The task is to find the share of Se replaced by S that gives Bi2TeSe2 (R-3m) a maximum zone-centre vibration frequency of 213.6 cm⁻¹. The result may differ from the target by 4.0 cm⁻¹. Each run uses SevenNet-l3i5+D3(BJ) in SevenNet. We can run calculations at the following settings only: 0, 25, 50, 75 and 100 %.

We begin with a run at 50 %. This gives 224.4 cm⁻¹. The result is above the target. A single run gives no direction. So a second run follows at 75 %, and it gives 232.3 cm⁻¹. By a linear estimate, the target lies at about 16 %. We take the nearest available setting, 25 %. The result is 211.9 cm⁻¹. That meets the target of 213.6 cm⁻¹. No further runs are needed.